Candidates are 11 crystals that contain niobium. Want density of states near the Fermi level at 0.653 states/eV per atom, within 0.020 states/eV per atom. PBE in VASP, one at a time.

Earlier calculations give the mean nearest-neighbour distance of each candidate. They are listed below.

```
candidate  structure  mean nearest-neighbour distance (Å)
HfTaNb2N4       P2/m                               2.2094
TaNbMo2         Cmmm                               2.7691
NbAlNiCu        P4mm                               2.5529
HfNbPb2O6       I4/m                               2.1791
TaNb4C5         R-3m                               2.2374
TiNb3Ru5W         Pm                               2.6315
TaNbGe          P3m1                               2.6505
TaNbP2          Pmma                               2.5395
NbCrN2          P3m1                               1.9371
ZrNbCN          P3m1                               2.2470
TaNbC2          Pmm2                               2.2716
```

Among crystals that contain niobium, earlier results link a larger mean nearest-neighbour distance to a higher density of states near the Fermi level in most cases. The choice follows this.

1. Began with HfTaNb2N4, which gives 0.405 states/eV per atom.
2. Too low a result points to a larger mean nearest-neighbour distance, and TaNbP2, at 2.5395 Å, is calculated next, yielding 0.600 states/eV per atom.
3. Linear estimate for mean nearest-neighbour distance: 2.6292 Å. TiNb3Ru5W is closest among those left, with 2.6315 Å. Value 0.663 states/eV per atom.

So this crystal meets the target of 0.653 states/eV per atom. Search finished after three runs.